The aim is to find the biaxial strain in the (001) plane at which the in-plane stress of MnTl2GeTe4 (I-42m) reaches 0.4 GPa, within 0.1 GPa. This is determined by calculations with PBEsol in GPAW. Calculations are available only at the following settings: -2.4, -1.2, +1.2 and +2.4 %.

The first run, at -2.4 %, gives -1.1 GPa. With the value too low, the relation that more stretching needs more tensile stress determines the side on which to continue. The run at -1.2 % returns -0.5 GPa. A linear estimate based on the last two results places the target near +0.6 %. The run is made at the closest available setting, +1.2 %, and yields 0.4 GPa. As this lies within the tolerance, the search terminates here.

All runs discussed in this section are collected in the following table, ordered as they were made.

```
strain (%)  in-plane stress (GPa)
-2.4                         -1.1
-1.2                         -0.5
1.2                           0.4
```